For ZrN (rock salt), the biaxial strain in the (001) plane is sought that gives a phonon-limited resistivity at 300 K of 11.73 μΩ cm, with a tolerance of 0.20 μΩ cm. All runs use PBEsol in the unnamed code. The protocol allows calculations at 0, +1.2, +2.4 and +3.6 % and at no intermediate or further settings.

Starting at 0 %, the calculation yields 11.25 μΩ cm.

Since the result at the extreme setting was already too low, the search continues on the one remaining side with +1.2 %, which gives 12.32 μΩ cm.

The search ends without a match. Settings 0 % and +1.2 % are adjacent, and their results bracket the target of 11.73 μΩ cm, yet both fall outside the tolerance. The closest is 0 %, giving 11.25 μΩ cm. Linear interpolation between them places the target at about +0.5 %.